## Search over biaxial strain in its plane for a target electron affinity of ScAlCl6 (single layer)

The electron affinity of ScAlCl6 (single layer) should reach 4.200 eV within 0.010 eV. The biaxial strain in its plane is varied to find the point. Method: PBEsol, program: VASP 6.6.1. The choice is limited to 0, +0.75, +1.5 and +3 %. Runs at other settings are not possible.

Run 1, at 0 %: 4.146 eV. An extreme setting was used for the first run. The value it gave was too low. The search can only move one way from there. +0.75 % came next. It gave 4.199 eV. This lies within the tolerance. The search ends.